Question: which of 12 films with (010) faces that contain silicon has a density of states near the Fermi level of 0.36 states/eV per atom, within 0.02 states/eV per atom? Density of states near the Fermi level was calculated one candidate at a time with PBEsol in VASP 6.6.1.

For reference, here is the mean nearest-neighbour distance of every candidate, taken from earlier calculations:

```
candidate         crystal structure                     film  mean nearest-neighbour distance (Å)
ZrIr2MoSi2(010)              Pmc2_1                   21.7 Å                                2.468
Ni2Pd3PtSi3(010)               Amm2                   15.9 Å                                2.342
Ni2PdSi3(010)                     –  10 Å, Pd at the surface                                2.330
NiPtSiGe(010)                Pmc2_1                    5.9 Å                                2.324
W2Si3Ge(010)                   Amm2                    6.9 Å                                2.533
ScCoSi(010)                    Pnma                    5.9 Å                                2.380
TiIrSi2(010)                 P2_1/m                    6.0 Å                                2.408
Ni3Pd2Si5(010)                    –   8 Å, Pd at the surface                                2.323
Ti2SiGe(010)                   Cmmm                    8.6 Å                                2.610
Si3Sn2C(010)                   Imm2                   17.7 Å                                2.223
Si4GeC(010)                    Imm2                    5.4 Å                                2.141
TiSiGe(010)                    Fdd2                    6.5 Å                                2.591
```

Previous results for films with (010) faces that contain silicon say that a larger mean nearest-neighbour distance mostly means a higher density of states near the Fermi level, at least within this group. The search relies on that. The calculated density of states near the Fermi level of Si3Sn2C(010), the first candidate, is 0.23 states/eV per atom. Since the value is too low, a larger mean nearest-neighbour distance is needed. Ni3Pd2Si5(010), with 2.323 Å, gives 0.25 states/eV per atom. The result is too low. TiIrSi2(010), whose mean nearest-neighbour distance is 2.408 Å and so larger, gives 0.70 states/eV per atom. Fitting a line through the last two results gives a mean nearest-neighbour distance of roughly 2.344 Å. Of the remaining crystals, Ni2Pd3PtSi3(010) comes closest with 2.342 Å, and gives 0.30 states/eV per atom. That is below target. Next is ScCoSi(010), with a larger mean nearest-neighbour distance of 2.380 Å. Result: 0.68 states/eV per atom. Nothing found. Going by the data collected and the rule the search follows, the window for mean nearest-neighbour distance is 2.342 Å to 2.380 Å, and no remaining candidate sits inside it. The nearest value came from Ni2Pd3PtSi3(010): 0.30 states/eV per atom.